At which biaxial strain in the (0001) plane does the strain normal to the plane of NbTe2 (CdI2 type) come to -0.92 %, within 0.20 %? Calculations with PBE+D3(BJ), run in VASP 6.6.1, are used to find out. Calculations are available only at -3, -1.5, +1.5 and +3 %.

A first run at +3 % yields -1.96 %.

At this stage the result is too low. It is known that a crystal that is stretched in a plane usually gets thinner across it, so the search moved to -1.5 %, which gave 1.38 %.

A linear estimate from the last two runs puts the target at roughly +1.6 %. The closest setting available is +1.5 %, and it gives -1.05 %.

That is close enough to the target of -0.92 %, and the search stops after three runs.